Finding the pressure at which the volume per atom of MoSi2 (I4/mmm) is 12.717 Å³, within 0.030 Å³, took several r2SCAN calculations in VASP, which I describe below. Bear in mind that the calculations can be set up at 0, 4, 8 and 12 GPa and at no other settings.

My starting point was 0 GPa, and the result there was 13.380 Å³.
The value so far was too high, and since pressure lowers the volume per atom, the next setting had to lie on the side that corrects this. I chose 4 GPa, which gave 13.146 Å³.
On a straight line through the previous two points the target falls at about 11.3 GPa. Taking the nearest setting, 12 GPa, gave 12.735 Å³.
Since this lies within the tolerance, the search was complete after three runs.